This section determines, by SevenNet-l3i5 calculations in SevenNet, the strain along [0001] under uniaxial stress that brings the volume per atom of TiTa2Co9 (P-3m1) to 11.94 Å³ with a tolerance of 0.01 Å³. It should be borne in mind that the workflow permits runs at -1.2, 0, +1.2 and +2.4 % alone.

Starting at 0 % yields 11.99 Å³. The value so far is too high. Since stretching a crystal usually gives it more volume, the next setting lies on the side this indicates, and −1.2 % gives 11.94 Å³. That lies within tolerance of the target of 11.94 Å³, and the search stops after two runs.